The search covers 12 crystals with the antifluorite structure. Its aim is a bulk modulus of 17.56 GPa, within 3.00 GPa. Each step is one calculation with PET-OMAD-S in UPET 0.3.1. Earlier calculations give the volume per atom of each candidate. The table lists these values.

\begin{tabular}{lr}
\hline
candidate & volume per atom (Å³) \\
\hline
In2Cd & 26.55 \\
K2O & 21.16 \\
Na2Te & 31.80 \\
Li2Te & 22.34 \\
Ir2P & 14.14 \\
Li2Se & 17.53 \\
Al2Cu & 15.66 \\
Li2S & 15.05 \\
Mg2Ge & 21.43 \\
Li2O & 8.00 \\
Ca2Ge & 29.98 \\
K2Te & 44.17 \\
\hline
\end{tabular}

Among crystals with the antifluorite structure, a larger volume per atom mostly goes with a lower bulk modulus. This rule comes from earlier results. It is used to pick the next candidate.

The search starts with Li2Te. The result is 27.52 GPa. This is above the target. The next candidate should have a larger volume per atom. The choice is In2Cd (26.55 Å³), which gives 39.00 GPa. The calculation for In2Cd did not bring the target closer. Clearly the volume per atom does not decide alone. The search continues. To bring the value down, a larger volume per atom was needed. Ca2Ge, at 29.98 Å³, was calculated and returned 32.53 GPa. The value is too high. The search moves to a larger volume per atom. For Na2Te, with 31.80 Å³, the result is 19.10 GPa. This result meets the target of 17.56 GPa. The search ends with this crystal.